The question is which biaxial strain in the (001) plane gives MgZn2CdTe4 (Cm) a volume per atom of 30.31 Å³, within 0.04 Å³. It was answered by calculations with PBEsol in GPAW 26.7.0. Bear in mind that we can only look at -1.5, -0.75, 0, +0.75 and +1.5 %, since those are the settings for which runs can be done here.

At 0 %, the starting point, the result is 30.56 Å³. The value so far is too high. Since stretching a crystal usually gives it more volume, the next setting to try is −1.5 %, which gives 30.12 Å³. A straight-line estimate through the last two runs lands at about −0.85 %. Since −0.75 % is the nearest available setting, that was run next, giving 30.34 Å³. That is close enough to the target of 30.31 Å³, and the search ends.

The following table gathers the runs described above, listed in the sequence in which they were made.

| strain (%) | volume per atom (Å³) |
|---|---|
| 0 | 30.56 |
| −1.5 | 30.12 |
| −0.75 | 30.34 |